# Share of As replaced by P required for a given Debye temperature of AlAs (zinc blende)

Target: a Debye temperature of 486.90 K for AlAs (zinc blende), within 8.00 K. Variable: share of As replaced by P. Method: PBEsol in GPAW. Only the settings 0, 25, 50, 75 and 100 % are accessible to the calculations.

At 100 %, the first calculation yields 533.38 K. Because the starting setting lies at the edge of the range and its result is too high, the remaining settings all lie on one side. Of these, 50 % is run next and yields 441.90 K. A straight line through the last two runs reaches the target at about 75 %. The nearest available setting is 75 %, which gives 482.42 K. This meets the target of 486.90 K within the tolerance, and the search is complete after three runs.